The question addressed here is the biaxial strain in the (001) plane needed for the strain normal to the plane of CuAg2Sn (Pmm2) to reach 1.1 % within 0.2 %. It is answered by PET-OMAD-S calculations run in UPET 0.3.1. Calculations are available only at -1.6, -0.8, +0.8 and +1.6 %.

The search starts at -1.6 %, where the result is 2.3 %.

So far the value is too high. It is known that a crystal that is stretched in a plane usually gets thinner across it. The next run accordingly used -0.8 % and obtained 1.1 %. With this result inside the tolerance, the search is complete.